In this part we want to find the share of Sn replaced by Si at which the mean nearest-neighbour distance of YMn6Ge2Sn4 (P6/mmm) reaches 2.60 Å, within 0.01 Å. To answer this we ran calculations with MACE-MPA-0 in MACE 0.3.16. Only the settings 0, 25, 50, 75 and 100 % were possible for the runs.

At 75 %, the result is 2.55 Å.

That falls short of the target. To find out which direction helps, we made a second run at 50 % and got 2.60 Å.

This meets the target of 2.60 Å within the tolerance, which ends the search.